## Finding the pressure that gives GaInO3 (C2/m) a chosen lattice parameter b

The question is which pressure brings the lattice parameter b of GaInO3 (C2/m) to 3.2089 Å, within 0.0030 Å. Calculations with PBE in CP2K 2026.2 answer it. The set of possible settings is limited to 0, 2, 4, 6 and 8 GPa.

First setting: 8 GPa. Result: 3.1509 Å. So far the result is too low. Since pressure usually shortens the lattice parameters, the next setting is 4 GPa. It gave 3.1787 Å. The linear estimate from the last two runs is about -0.3 GPa. The closest setting on offer is 0 GPa. The result is 3.2106 Å. This meets the target of 3.2089 Å within the tolerance. The search stops after three runs.